Tuning the minimum direct gap of Al4B3P7 (Cm) by biaxial strain in the (001) plane

The target is a minimum direct gap of 0.910 eV for Al4B3P7 (Cm), with a tolerance of 0.008 eV. We vary the biaxial strain in the (001) plane and compute each setting with PBE in GPAW. We restrict the calculations to the settings -0.5, 0, +0.5 and +1 %, since the setup admits no others.

The first run, at +1 %, gives 1.029 eV.

The first run uses the outermost setting and returns a value that is too high, so every remaining candidate lies on one side of it. The next run uses +0.5 % and gives 0.955 eV.

A straight line through the two latest runs points to about +0.20 %. The closest available setting, 0 %, returns 0.905 eV.

The result meets the target of 0.910 eV within the tolerance, so the search stops here.